# Matching a target mean nearest-neighbour distance within crystals that contain scandium

This search covers 10 crystals that contain scandium. It looks for a mean nearest-neighbour distance of 2.78 Å, within 0.02 Å. Each run is a MACE-MPA-0 calculation in MACE for a single candidate. For each candidate, the mean atomic mass is already known. It is given below.

```
candidate           mean atomic mass (u)
Sc3Zn2InO8 (R-3m)                  36.32
GdSc4In3O12 (P3m1)                 43.68
ScTiO3 (R-3c)                      28.16
Sc2Hf3C4N (R3m)                    68.74
ScIn2B3N6 (P31m)                   32.59
ScAl2InO6 (P2_1/c)                 30.97
MgSc2Ga2CdO8 (Pm)                  35.29
ScAgSe2 (P4/mmm)                   77.69
Sc3TiN4 (Pm-3m)                    29.85
LuSc2Al3O9 (Cmmm)                  32.65
```

For crystals that contain scandium, earlier results link the mean atomic mass to the mean nearest-neighbour distance. A higher mean atomic mass mostly means a larger mean nearest-neighbour distance. Candidates are chosen accordingly. ScIn2B3N6 is calculated first. It gives 1.70 Å. Too low. The next pick is ScAgSe2, whose mean atomic mass is higher, at 77.69 u. It gives 2.78 Å. This is the crystal looked for. The search concludes.